Finding the biaxial strain in the (0001) plane that gives SiC (wurtzite) the wanted in-plane stress

I want to know at which biaxial strain in the (0001) plane the in-plane stress of SiC (wurtzite) comes to -4.810 GPa, within 0.900 GPa. To find out, I run PBEsol calculations in VASP. I can only run the calculation at the following settings: -1.5, -0.75, +0.75 and +1.5 %.

At +1.5 % the calculation gives 8.485 GPa. My result is too high at this point. Since more stretching needs more tensile stress, the next setting should be +0.75 %. It gives 4.377 GPa. From the last two runs, a straight line suggests about -0.93 %. I take -0.75 %, the nearest available setting, which gives -4.653 GPa. That meets the tolerance, and the search is complete.